Matching a target mean nearest-neighbour distance in BaCaTi2O6 (P4/mmm) by varying the biaxial strain in the (001) plane

We want to find the biaxial strain in the (001) plane at which BaCaTi2O6 (P4/mmm) has a mean nearest-neighbour distance of 2.1060 Å, allowing a tolerance of 0.0005 Å. The calculations use PBEsol in VASP. We were able to run the calculations at 0, +0.5, +1 and +1.5 %, and at no other settings.

We begin at 0 %, which yields 2.0991 Å. With the value too low, the choice of the next setting follows from the fact that stretching a crystal usually moves its atoms apart. Accordingly, +1 % is tried next, and it yields 2.1062 Å.

The result is close enough to the target of 2.1060 Å, and the search stops after two runs. For reference, interpolation between the runs gives about +0.972 % as the setting for exactly 2.1060 Å.